The task is to find, among 14 crystals of space group P4/mmm, a crystal with a density of 15.1 g/cm³ within 0.5 g/cm³. We use PET-OMAD-S in UPET and treat the candidates one by one. Each candidate comes with a known mean atomic mass, listed here.

| candidate | mean atomic mass (u) |
|---|---|
| KZn4As3 | 66 |
| MnFe | 55 |
| NbCo2Rh | 78 |
| YMg2SbC | 54 |
| Na5AuSO2 | 42 |
| BaMg4Si3 | 40 |
| LaYS2 | 73 |
| CsN3 | 44 |
| ScTiRu2 | 74 |
| Y2SbP | 83 |
| TiTaW2 | 149 |
| Zn2SO | 45 |
| GaPt5P | 154 |
| NbVCN | 42 |

Earlier results for crystals of space group P4/mmm show that those with a higher mean atomic mass mostly have a higher density. This guides the choice of candidates.

1. We begin with NbCo2Rh, which gives 10.4 g/cm³.
2. This result is too low, so we turn to a crystal with a higher mean atomic mass: Y2SbP, whose mean atomic mass is 83 u. It gives 5.4 g/cm³.
3. The result for Y2SbP moves away from the target, against the rule of thumb, so the mean atomic mass is not all that counts. We continue the search. We are below the target and move to GaPt5P, whose mean atomic mass of 154 u is higher. This gives 17.2 g/cm³.
4. From a linear estimate through the last two points, the target requires a mean atomic mass near 141 u. The nearest remaining candidate is TiTaW2, at 149 u, which gives 15.4 g/cm³.

The crystal therefore satisfies the condition, and the search stops here.